The goal is an elastic constant C44 of 101.65 GPa, within 4.00 GPa. We test 13 crystals that contain phosphorus one by one, using PET-MAD-S 1.6 in UPET 0.3.1. For each candidate, the volume per atom is known from earlier calculations. The values are as follows.

```json
[
  {"candidate": "Al7As5P2 (R3m)", "volume per atom (Å³)": 22.2},
  {"candidate": "Al5As2P3 (I-4m2)", "volume per atom (Å³)": 21.5},
  {"candidate": "AlBP2 (P-4m2)", "volume per atom (Å³)": 15.8},
  {"candidate": "AlB6P7 (R3m)", "volume per atom (Å³)": 12.7},
  {"candidate": "Al3B2As2P3 (R3m)", "volume per atom (Å³)": 17.8},
  {"candidate": "In4B3P7 (R3m)", "volume per atom (Å³)": 19.3},
  {"candidate": "AlIn4As3P2 (I-4m2)", "volume per atom (Å³)": 26.2},
  {"candidate": "Cs2Na2PBr (P4mm)", "volume per atom (Å³)": 35.1},
  {"candidate": "B5As2P2N (R3m)", "volume per atom (Å³)": 11.4},
  {"candidate": "B6P5N (P31m)", "volume per atom (Å³)": 10.6},
  {"candidate": "BaCu2AsP (I4mm)", "volume per atom (Å³)": 20.0},
  {"candidate": "AlGa3In2P6 (P3m1)", "volume per atom (Å³)": 22.1},
  {"candidate": "Al2SbP (P4/mmm)", "volume per atom (Å³)": 20.0}
]
```

Among crystals that contain phosphorus, those with a larger volume per atom mostly have a lower elastic constant C44, according to earlier results. The search uses this trend.

The first candidate is AlIn4As3P2. Its elastic constant C44 comes out at 39.60 GPa.

Below the target, the search moves to a smaller volume per atom and takes AlBP2 (15.8 Å³). This gives 96.13 GPa.

By a straight line through the last two points, the target lies near a volume per atom of 14.8 Å³. We take AlB6P7, with 12.7 Å³, and obtain 102.48 GPa.

It meets the target within the tolerance. The search ends after three runs.